Which of these 16 crystals that contain calcium has a band gap of 3.4 eV, within 0.2 eV? We calculate the band gap one candidate at a time with PBE in CP2K 2026.2. Before these calculations, we relaxed all structures with PBEsol.

Below is the mean atomic mass for every candidate, known before the search starts.

| candidate | mean atomic mass (u) |
|---|---|
| Ca4ZrO6 (R-3c) | 31.6 |
| CaMgCr4O8 (F-43m) | 28.6 |
| CaZrIr4 (F-43m) | 150.0 |
| SrCaHg4Bi4 (P2/m) | 176.6 |
| Ca3VAs2C (P-6m2) | 47.6 |
| Ca2ZnN2 (I4/mmm) | 34.7 |
| SrCa3Al6O13 (R3m) | 25.1 |
| Ca6ZrO8 (Fm-3m) | 30.6 |
| CaCuP (P6_3/mmc) | 44.9 |
| Ca2Cd6SiGe (P4mm) | 85.5 |
| BaCaTiSnO6 (I-4) | 44.0 |
| CaTiCd4Sb4 (P2/m) | 102.5 |
| SrCaSn (Pnma) | 82.1 |
| CaSn2PbO6 (P4mm) | 58.1 |
| Ba2Ca2MgPd3O8 (P4/mmm) | 51.6 |
| SrCa3O4 (R-3m) | 34.0 |

We lean on earlier results for crystals that contain calcium, in which a higher mean atomic mass mostly goes together with a smaller band gap.

We began with SrCaSn, whose band gap comes out at 0.2 eV. That is too low, so we moved to a crystal with a lower mean atomic mass: SrCa3Al6O13, at 25.1 u. It gives 3.8 eV. Going by a linear estimate from the last two results, the target lies at a mean atomic mass of about 31.4 u. The best match left is Ca4ZrO6 at 31.6 u, giving 3.6 eV. So this is the crystal we were looking for, and the search ends after three runs.